This search covered 8 crystals of space group C2 that contain germanium and sought a formation energy of -0.30 eV/atom, within 0.05 eV/atom. Each candidate was calculated individually with r2SCAN using VASP. The following table lists the candidates together with their mean nearest-neighbour distance, taken from earlier calculations.

```
candidate   mean nearest-neighbour distance (Å)
Ti2WSi3Ge3                                2.583
Ti2WSi5Ge                                 2.539
Ge7Pb5                                    2.736
Rb2GePbO4                                 2.120
Zr2Si3Ge                                  2.673
Hf2Si3Ge                                  2.644
SiGeSn2O8                                 1.734
Ti2Si3Ge                                  2.553
```

Candidates were chosen according to earlier findings for crystals of space group C2 that contain germanium, in which a larger mean nearest-neighbour distance mostly accompanied a higher formation energy.

The calculation for Ge7Pb5, the first candidate, yielded 0.26 eV/atom. To lower the result, we selected Ti2WSi5Ge, whose mean nearest-neighbour distance of 2.539 Å was smaller, and obtained -0.41 eV/atom. A linear estimate from the last two results indicated a mean nearest-neighbour distance of about 2.571 Å. The nearest remaining candidate, Ti2WSi3Ge3 (2.583 Å), yielded -0.32 eV/atom. The result met the target of -0.30 eV/atom within the tolerance, and this crystal was taken as the one sought.